Using G0W0@PBE in VASP, I compute the minimum direct gap of one candidate after another among 13 crystals of space group P4mm that contain oxygen until one is at 2.9 eV to within 0.1 eV. The crystal structures had been relaxed with PBEsol before these calculations.

For each candidate I already have the mean atomic mass:

| candidate | mean atomic mass (u) |
|---|---|
| SrZrTiPbO6 | 52.99 |
| BaSrTi2O6 | 41.67 |
| ZrHfPb2O6 | 78.01 |
| BaTi2PbO6 | 53.63 |
| MgTiO3 | 24.03 |
| ZrTiGe2O6 | 38.03 |
| TiPbTeO2 | 82.93 |
| ZrTiSn2O6 | 47.25 |
| WSO6 | 38.99 |
| Ba2ZrTiO6 | 50.97 |
| TiPbSO2 | 63.83 |
| SrTiO3 | 36.70 |
| MgZnO2 | 30.42 |

Previous results for crystals of space group P4mm that contain oxygen link a higher mean atomic mass with a smaller minimum direct gap in most cases, and I choose the next candidate with that in mind. For BaSrTi2O6, the first candidate, the result is 3.7 eV. To bring the value down I chose BaTi2PbO6, whose mean atomic mass of 53.63 u is higher. Its result is 3.5 eV. The result is above the target, so I picked TiPbSO2, with a higher mean atomic mass of 63.83 u. Result: 2.8 eV. Good enough: this crystal meets the target, and it took three runs.